**Finding the biaxial strain in the (010) plane at which GaIn2N3 (Cm) reaches the wanted mean nearest-neighbour distance**

We look for the biaxial strain in the (010) plane at which GaIn2N3 (Cm) has a mean nearest-neighbour distance of 2.0293 Å, within 0.0006 Å. All runs use PET-MAD-S 1.6 in UPET. Runs are possible only at -1.5, -1, -0.5 and 0 %.

We start at 0 % and obtain 2.0336 Å.

So far the result is too high, and stretching a crystal usually moves its atoms apart. The search therefore moves to −0.5 %, giving 2.0293 Å.

That lies within tolerance of the target of 2.0293 Å. The search ends after two runs.